### Among crystals of space group Cm, a crystal with the wanted shear modulus

Goal: find, among 9 crystals of space group Cm, a crystal whose shear modulus is 8 GPa give or take 1 GPa. Method: SevenNet-l3i5, code: SevenNet 0.13.0, one crystal per run.

For each candidate, the volume per atom is known from earlier calculations and is given in the following table.

<table>
<tr><th>candidate</th><th>volume per atom (Å³)</th></tr>
<tr><td>AlGa2In2As4P</td><td>25.26</td></tr>
<tr><td>Cr3WMo2N6</td><td>9.26</td></tr>
<tr><td>Ti7NiSi8</td><td>14.69</td></tr>
<tr><td>Sc2HfSiO7</td><td>13.34</td></tr>
<tr><td>Ba3PbS2O10</td><td>18.19</td></tr>
<tr><td>MgZnO2</td><td>12.33</td></tr>
<tr><td>TaW3Si5</td><td>14.71</td></tr>
<tr><td>GdAlGa2O6</td><td>12.32</td></tr>
<tr><td>Y2VGaO7</td><td>14.95</td></tr>
</table>

Earlier results tell us that for crystals of space group Cm, the shear modulus is mostly lower when the volume per atom is larger. That guides the choice here. Our first calculation is for TaW3Si5: 64 GPa. The result is above the target. We move to a larger volume per atom and pick Ba3PbS2O10 (18.19 Å³), which gives 8 GPa. That is close enough to 8 GPa, and this crystal is the one we were after.